A worked search through crystals that contain copper for a given mean nearest-neighbour distance

The task is to find which of 10 crystals that contain copper has a mean nearest-neighbour distance of 2.64 Å, within 0.02 Å. For this, the mean nearest-neighbour distance of one candidate after another is calculated with PET-OMat-S, using UPET.

Before the search is started, the mean atomic mass is known for every candidate, as shown below.

\begin{tabular}{lrr}
\hline
candidate & structure & mean atomic mass (u) \\
\hline
CuAu3Sn4 & P2/m & 141 \\
CuAu2Pt3Sn6 & P-3m1 & 146 \\
Cu2AuSn & P4/mmm & 111 \\
Al2CuAgS4 & I-4 & 44 \\
LiAl2CuPd4 & R-3m & 69 \\
Cu4SnN4 & P-43m & 48 \\
CuAuSb & P4/nmm & 127 \\
Cu5AuSn6 & P-3m1 & 102 \\
Cu6Te2SeS3 & P3m1 & 68 \\
NiCu2Ag & R-3m & 73 \\
\hline
\end{tabular}

In earlier results for crystals that contain copper, crystals with a higher mean atomic mass mostly showed a larger mean nearest-neighbour distance. Candidates are therefore picked with this trend in mind.

The first candidate is CuAu3Sn4, for which a mean nearest-neighbour distance of 2.77 Å is obtained.

This result is too high, so a crystal with a lower mean atomic mass is chosen next: CuAuSb, whose mean atomic mass is 127 u. It gives 2.64 Å.

This result lies within the tolerance, and the search among the crystals is stopped here after two runs.